Which of 13 crystals that contain gallium has a bulk modulus of 94.53 GPa, within 5.00 GPa? The bulk modulus is calculated with PBE in the unnamed code, one candidate at a time.

Earlier calculations give the formation energy of each candidate:

| candidate | formation energy (eV/atom) |
|---|---|
| Ga2SbAs (R3m) | −0.2242 |
| GaIn2N3 (Cm) | −0.0250 |
| Al2GaIn3As3P3 (P31m) | −0.3119 |
| Al2Ga3BP6 (Cm) | −0.4135 |
| GaIn5Pt3 (I-4m2) | −0.4693 |
| YGa2N3 (P-3m1) | −0.4286 |
| AlGa2In2Sb5 (R3m) | −0.1245 |
| AlGaAg2Se4 (I-4) | −0.5363 |
| Al2GaSb2As (P3m1) | −0.2393 |
| GaIn2Sb3 (Imm2) | −0.1276 |
| ScGa2N3 (Cm) | −0.7882 |
| Y2Sc3GaN6 (C2/m) | −1.4234 |
| GaAlN2 (Pmn2_1) | −0.9028 |

Earlier results for crystals that contain gallium show that those with a higher formation energy mostly have a lower bulk modulus. This guides the choice of the next candidate.

1. For the first candidate, Al2GaSb2As, the result is 52.02 GPa.
2. The result is too low. With a lower formation energy of −0.4693 eV/atom, GaIn5Pt3 is next and gives 92.24 GPa.

The match is within the tolerance, so the search over crystals is complete.